Which of 12 films that contain molybdenum reaches a surface energy of 1.78 J/m², within 0.05 J/m²? Each candidate is calculated in turn with PET-OMat-S in UPET 0.3.1. The following table gives, for each candidate, the mean nearest-neighbour distance obtained in earlier calculations.

\begin{tabular}{lrrr}
\hline
candidate & crystal structure & film & mean nearest-neighbour distance (Å) \\
\hline
NbMoAs2(100) & Imm2 & 5.0 Å & 2.5260 \\
TaWMo2(110) & Heusler & 6.7 Å & 2.6998 \\
Mo2N(10-11) & R-3m & 7.3 Å & 2.0838 \\
CrMo2(110) & I4/mmm & 6.5 Å & 2.5448 \\
W2Mo(001) & I4/mmm & 14.2 Å & 2.6896 \\
Ti3MoN2(010) & Imm2 & 6.2 Å & 2.0107 \\
TaMoCN(11-20) & P3m1 & 8.8 Å & 2.1002 \\
RuMoP(10-10) & P-62m & 15.7 Å & 2.3516 \\
WMoN(110) & P2/m & 7.4 Å & 2.0662 \\
CoMoGe2(100) & P2\_1 & 9.6 Å & 2.3760 \\
NbWMo(010) & Fmm2 & 11.4 Å & 2.7244 \\
Ta6Mo(001) & C2/m & 7.2 Å & 2.7344 \\
\hline
\end{tabular}

Since earlier results for films that contain molybdenum mostly pair a larger mean nearest-neighbour distance with a higher surface energy, the search is steered accordingly.

The calculation for Mo2N(10-11), taken first, yields 2.07 J/m². Since the result is too high, Ti3MoN2(010) is taken next, with its smaller mean nearest-neighbour distance of 2.0107 Å. It gives 1.79 J/m². The result meets the target of 1.78 J/m² within the tolerance, so this is the crystal sought.